At which biaxial strain in the (001) plane does the strain normal to the plane of ZrTiGe2 (Pmma) come to 1.304 %, within 0.300 %? Calculations with PBEsol in VASP answer this. Runs are available only at the following settings: -2, -1, +1 and +2 %.

Starting at +1 %, the calculation gives −1.483 %.

At this point the value is too low. We know that a crystal that is stretched in a plane usually gets thinner across it. Following that, the next choice is −1 %, and the result is 1.147 %. This is close enough to 1.304 %, so no further runs are needed.